For SnO (Pnma), which number of layers gives a band gap of 1.95 eV, within 0.04 eV? We answer this with calculations in CP2K, using optB88-vdW. The calculations use structures that had previously been relaxed with rVV10. Only the settings 1, 2, 3 and 4 layers are available for calculation.

The search starts at 4 layers. The result there is 1.78 eV.
With the first run already at an end of the range and its value too low, there was just one direction left to go. Moving that way to 3 layers gave 1.93 eV.
The value lies inside the tolerance, so the search finishes with two runs.